A hunt through crystals of three elements for a given band gap

There are 11 crystals of three elements to choose from. We want one with a band gap of 7.01 eV, give or take 0.20 eV. Each candidate is calculated in turn with evGW@r2SCAN in VASP. The crystal structures were relaxed beforehand with a different method, PBEsol.

The table below gives the mean atomic mass of each candidate, which is known in advance.

| candidate | structure | mean atomic mass (u) |
|---|---|---|
| Hf2N2O | I4/mmm | 80 |
| Si2N2O | Cmc2_1 | 20 |
| NaLi3O4 | C2/m | 13 |
| KTlO | C2/m | 86 |
| ZnCd3Te4 | P-43m | 114 |
| B3AsP2 | Pmm2 | 28 |
| ZnSiP2 | I-42d | 39 |
| Al2HgSe2 | R-3m | 82 |
| GaAgO2 | R-3m | 52 |
| ZnCd3Se4 | P-43m | 90 |
| Ga2HgSe2 | R-3m | 100 |

The choice follows a trend seen in earlier results for crystals of three elements. In these crystals, the band gap mostly falls as the mean atomic mass rises. A higher mean atomic mass usually means a smaller band gap. The first candidate is Al2HgSe2. Its band gap comes out at 2.25 eV. That is too low. So the next crystal should have a lower mean atomic mass. We pick NaLi3O4, with 13 u. It gives 7.04 eV. So the search has found its crystal. It took two runs.